Finding a target band gap among crystals that contain magnesium

The aim is to find, among 9 crystals that contain magnesium, one with a band gap of 6.347 eV, within 0.300 eV. Candidates are calculated one by one with revPBE+D3(BJ) in CP2K 2026.2.

Previously calculated formation energy for each candidate:

```
candidate         formation energy (eV/atom)
MgGeAs2 (I-42d)                       -0.179
MgPbS2 (P4/mmm)                       -1.017
MgZnCd2Te4 (I-4)                      -0.412
MgF2 (rutile)                         -3.418
MgF2 (fluorite)                       -3.322
Mg5TeSe4 (I-4m2)                      -1.070
MgCdTe2 (I-42d)                       -0.515
MgSnS2 (P4/mmm)                       -1.033
Mg3CdF8 (C2/m)                        -3.063
```

Trend from earlier results, limited to crystals that contain magnesium: higher formation energy, mostly smaller band gap. Candidates are picked accordingly. The first candidate is Mg5TeSe4, with a calculated band gap of 2.017 eV. Since the value is below the target, a candidate with a lower formation energy follows: MgF2 (fluorite), at -3.322 eV/atom. Result: 6.318 eV. It matches the target of 6.347 eV. Search complete after two runs.